Which pressure gives Cs2O (R-3m) a mean nearest-neighbour distance of 2.72 Å within 0.01 Å? Calculations with PBEsol in VASP 6.6.1 answer this. No settings other than 0, 1.5, 3 and 4.5 GPa can be run.

We start at 0 GPa and obtain 2.82 Å. The current value is too high. It is known that pressure usually brings the atoms closer together. Accordingly, 3 GPa comes next and yields 2.75 Å.

By a linear estimate, the target lies at about 4.3 GPa. The next run uses 4.5 GPa, the nearest available, and gives 2.72 Å. The tolerance is met, and the search concludes.

Table of all runs in chronological order:

| pressure (GPa) | mean nearest-neighbour distance (Å) |
|---|---|
| 0 | 2.82 |
| 3 | 2.75 |
| 4.5 | 2.72 |